Search among films with (10-10) faces that contain oxygen for a target work function

The aim is to find, among 14 films with (10-10) faces that contain oxygen, one with a work function of 5.935 eV, within 0.100 eV. Candidates are calculated one at a time with r2SCAN in the unnamed plane-wave code. For the candidates, earlier calculations provide the mean nearest-neighbour distance listed here.

```
candidate          crystal structure                     film  mean nearest-neighbour distance (Å)
Cr2CuAg3O4(10-10)                  –  10 Å, Cu at the surface                               2.0127
GaCuO2(10-10)                   R-3m                    6.0 Å                               1.8297
NaCr2Ag3O4(10-10)                  –  10 Å, Na at the surface                               2.0350
CoPdO2(10-10)                   R-3m                    5.8 Å                               1.8584
Mg2CdO3(10-10)                 P-3m1                    8.1 Å                               1.9915
Ti6NO(10-10)                   P-31c                    8.9 Å                               2.0409
Ti2O(10-10)                CdI2 type                   12.9 Å                               2.0903
Ti3S2O(10-10)                      –    8 Å, O at the surface                               2.2914
AlAgO2(10-10)                   R-3m                    5.0 Å                               1.8358
Mn2ZnO6(10-10)                 P-31m                   12.4 Å                               1.7704
Y2CO(10-10)                     R-3m                    5.0 Å                               2.2299
Ta2NbO6(10-10)                 P-3m1                    9.4 Å                               1.9845
ZrO(10-10)                     P-62m                   16.7 Å                               2.1829
CrAg2O2(10-10)                 P-3m1                    7.6 Å                               2.0416
```

Earlier results for films with (10-10) faces that contain oxygen show that those with a larger mean nearest-neighbour distance mostly have a smaller work function, and this guides the choice. First, Ta2NbO6(10-10) is calculated, giving 4.207 eV. Since the result is too low, Mn2ZnO6(10-10) is chosen for its smaller mean nearest-neighbour distance (1.7704 Å). It gives 7.461 eV. Using a straight line through the last two results, the target mean nearest-neighbour distance is about 1.8708 Å. Among the remaining candidates CoPdO2(10-10) is closest, at 1.8584 Å, and yields 5.115 eV. Drawing a straight line through the last two results points to a mean nearest-neighbour distance of about 1.8276 Å. GaCuO2(10-10), with 1.8297 Å, is nearest among those left and gives 5.998 eV. This matches the target of 5.935 eV within the tolerance, and after four runs the crystal sought has been found.